A crystal with a set band gap, sought among crystals of three elements

A search is made among 14 crystals of three elements for a band gap of 1.2 eV, within 0.1 eV. One candidate at a time is calculated, with HSE06 in VASP. The crystal structures had been relaxed with a different method, PBEsol, before these calculations. Each candidate's mean atomic mass is known from the start. The values are as follows.

| candidate | mean atomic mass (u) |
|---|---|
| ScGaN2 (Cm) | 35.67 |
| HfTiO4 (Cmmm) | 48.39 |
| NbVO5 (Cm) | 31.98 |
| CsK3Se6 (Cm) | 72.40 |
| MgHgSe2 (P6_3mc) | 95.71 |
| W2MoO9 (P-3m1) | 50.64 |
| TaNbO5 (Cmcm) | 50.55 |
| MgZn3O4 (Pm-3m) | 35.56 |
| SiGeO4 (F-43m) | 27.45 |
| TiSiO4 (I-4m2) | 23.32 |
| AlInO3 (P6_3/mmc) | 37.96 |
| RbPb2I5 (I4/mcm) | 141.80 |
| Al2SbAs (P-4m2) | 62.66 |
| Ca4As2S (P3m1) | 48.89 |

The choice was guided by earlier results for crystals of three elements: where the mean atomic mass is higher, the band gap is mostly smaller.

1. For NbVO5, taken first, the band gap is 3.2 eV.
2. The value lies above the target. A higher mean atomic mass is therefore sought, and CsK3Se6, at 72.40 u, gives 1.6 eV.
3. Linear estimate: a mean atomic mass of about 82.51 u. Nearest remaining candidate: MgHgSe2, at 95.71 u. Result: 1.1 eV.

The target of 1.2 eV is met by this crystal. The search is complete after three runs.